Target: a substitution energy of 2.62 eV, within 0.30 eV. Candidates: 12 lead-doped crystals. I calculate them one by one with HSE06, in the unnamed plane-wave code.

Each candidate's change in volume per atom, taken from earlier calculations, is shown below.

| candidate | crystal structure | defect | change in volume (%) |
|---|---|---|---|
| Ti2AlN | P6_3/mmc | Pb-doped, cell of 32 atoms | 3.622 |
| SrTiO3 | I4/mcm | Pb-doped, cell of 40 atoms | 2.760 |
| Al2Ru | Fddd | Pb-doped, cell of 48 atoms | 1.721 |
| Y2O3 | Ia-3 | Pb-doped, cell of 40 atoms | 0.705 |
| HfTi4N4 | I4/m | Pb-doped, cell of 36 atoms | 2.803 |
| Zn2AlCuTe4 | I-42m | Pb-doped, cell of 40 atoms | 2.079 |
| PtSn2 | fluorite | Pb-doped, cell of 24 atoms | 0.784 |
| CuAsS | Pnma | Pb-doped, cell of 48 atoms | 1.283 |
| AlCo | CsCl type | Pb-doped, cell of 32 atoms | 3.040 |
| BaZnPdSb2 | P4/nmm | Pb-doped, cell of 30 atoms | 0.387 |
| LiNb3O8 | Cmcm | Pb-doped, cell of 48 atoms | 0.008 |
| AlPt3 | Cu3Au type | Pb-doped, cell of 32 atoms | 2.091 |

For lead-doped crystals, I know from earlier results that the substitution energy is mostly higher when the change in volume per atom is larger. I pick candidates accordingly.

Starting with Pb-doped Zn2AlCuTe4: 1.74 eV. Too low a result was obtained, and the next candidate, Pb-doped AlPt3, was picked for its larger change in volume per atom of 2.091 %. Its result is 2.53 eV. This is the crystal I was looking for.